Which of 10 crystals that contain calcium has an effective electron mass of 0.448 mₑ, within 0.008 mₑ? We calculate the effective electron mass with LDA in the unnamed plane-wave code, one candidate at a time. For each candidate, the band gap is already known from earlier calculations:

```
candidate	structure	band gap (eV)
SrCaTiSnO6	Pmm2	3.19
CsCaH3	cubic perovskite	2.67
SrCaHf4Sn2O12	I4/mmm	2.78
CaBiAsO6	P312	1.76
BaCaHf2O6	I4mm	3.64
BaCaZr2O6	P4/mmm	3.24
SrCaSn2O6	I-42m	2.38
CaTiSeO2	Pmm2	1.24
CaSiF6	Fm-3m	7.44
CaF2	fluorite	7.38
```

Earlier results for crystals that contain calcium show that those with a larger band gap mostly have a larger effective electron mass, and this guides the choice of the next candidate. We begin with SrCaTiSnO6 and obtain 1.726 mₑ. A smaller band gap should bring the value down, so we try CaTiSeO2 (1.24 eV) and find 0.444 mₑ. This crystal is therefore the one the search looks for.